Selecting among crystals that contain lanthanum by their volume per atom

This page records a search among 10 crystals that contain lanthanum for a volume per atom of 14.84 Å³ (tolerance 0.40 Å³). Each candidate was calculated individually with PBEsol as implemented in the unnamed code.

Each candidate is listed below together with its known mean atomic mass.

```
candidate	structure	mean atomic mass (u)
LaCoO3	cubic perovskite	49.2
LaZn3Si2	P6/mmm	65.2
LaCdIr	P-62m	147.8
La2AuPt3Si3Sn	P1	126.3
LaRh2Si2	I4/mmm	80.2
La2TiMnO6	Fm-3m	47.7
La2GaAg3O6	C2/m	63.9
LaAl4	I4/mmm	49.4
LaSb	rock salt	130.3
LaGaO3	C2/m	51.3
```

Among crystals that contain lanthanum, a higher mean atomic mass has in earlier results mostly gone together with a larger volume per atom, and the search makes use of this.

The search begins with La2GaAg3O6, which gives 16.34 Å³.

To lower the result, a candidate with a lower mean atomic mass is needed. LaGaO3, at 51.3 u, gives 14.81 Å³.

Since the value is within the tolerance, this crystal is identified as the one sought, and no further candidates need to be examined.